For In2Ag (I4/mcm), the question is which biaxial strain in the (001) plane yields a volume per atom of 21.602 Å³, within 0.030 Å³. The answer is sought through PBEsol calculations performed with the unnamed plane-wave code. Results can be obtained at -1, -0.5, 0, +0.5 and +1 %. Intermediate or additional settings are not available.

The search begins at 0 %, which gives 21.753 Å³.
At this stage the result is too high. It is known that stretching a crystal usually gives it more volume. The search therefore moves to -1 %, where the value is 21.468 Å³.
A linear estimate from the last two results places the target near -0.53 %. At -0.5 %, the closest setting available, the value is 21.610 Å³.
The value is sufficiently close to the target of 21.602 Å³, and the search is complete after three runs.